Among 8 crystals with the spinel structure, the one with a volume per atom of 25.855 Å³, within 0.600 Å³, was sought by calculating one candidate after another with MACE-MPA-0 in MACE.

For every candidate, the table below gives the mean atomic mass, which was known beforehand.

```
candidate  mean atomic mass (u)
CaLu2S4                      74
In2CdS4                      67
MgCu2O4                      31
Y2CdS4                       60
MgIr2O4                      68
CaY2Se4                      76
Ga2CoO4                      37
Ti2CuS4                      41
```

Earlier results for crystals with the spinel structure show that those with a higher mean atomic mass mostly have a larger volume per atom, and this guided the choice of candidates.

The first candidate is MgCu2O4, whose volume per atom comes out as 10.672 Å³. The value is too low, which points to a crystal with a higher mean atomic mass, and In2CdS4, whose mean atomic mass is 67 u, yields 23.683 Å³. A linear estimate from the two latest results places the target near a mean atomic mass of 73 u, so CaLu2S4, whose mean atomic mass of 74 u is the closest among those remaining, is next. It gives 25.766 Å³. This crystal meets the target within the tolerance and ends the search.